This search covers 11 crystals that contain niobium. The aim is an elastic constant C44 of 154.20 GPa, with a tolerance of 5.00 GPa, and the elastic constant C44 is computed with PET-OMat-S in UPET 0.3.1 for one candidate at a time.

Below are the values of formation energy for all candidates, as obtained in earlier calculations.

```
candidate,structure,formation energy (eV/atom)
NbPt2Mo5,P-4m2,-0.17
Nb3CN,R3m,-0.70
Nb4CN3,Pm-3m,-0.82
Nb5CN4,R-3m,-0.85
HfNbAlN3,P3m1,-1.28
HfTiNb2C4,R3m,-0.74
HfTaNbN3,P3m1,-1.23
ZrHf3Nb2N6,P3m1,-1.53
NbWSi2C4,P3m1,0.13
ZrTi2Nb2N5,R3m,-1.43
NbN,I4_1md,-1.09
```

Within crystals that contain niobium, earlier results link a higher formation energy to a lower elastic constant C44 in most cases. This relation shapes the choice of candidates.

The search begins with ZrTi2Nb2N5, with an elastic constant C44 of 166.36 GPa. That is too high, so the next candidate should have a higher formation energy. We chose HfNbAlN3, whose formation energy is -1.28 eV/atom, and it gives 153.39 GPa. With this value inside the tolerance, the search is complete and this crystal is the answer.